# How the shear strain between [0001] and [11-20] sets the mean nearest-neighbour distance of Ti2CdSnO6 (R3)

We look for the shear strain between [0001] and [11-20] that brings the mean nearest-neighbour distance of Ti2CdSnO6 (R3) to 1.9629 Å, with a tolerance of 0.0005 Å. The calculations use PBEsol as implemented in VASP 6.6.1. We can run calculations at 0, +1.8, +3.6 and +5.4 %, and at no other settings.

The search begins at 0 %, with a result of 1.9665 Å.

Next came +3.6 %, which gave 1.9598 Å. It was chosen because the first run, made at the outermost setting, had produced a value that was too high, leaving only the settings on one side.

A linear estimate from the last two results puts the target near +1.9 %. We therefore run at +1.8 %, the closest available setting, and obtain 1.9632 Å.

That is within the tolerance, so the search stops here.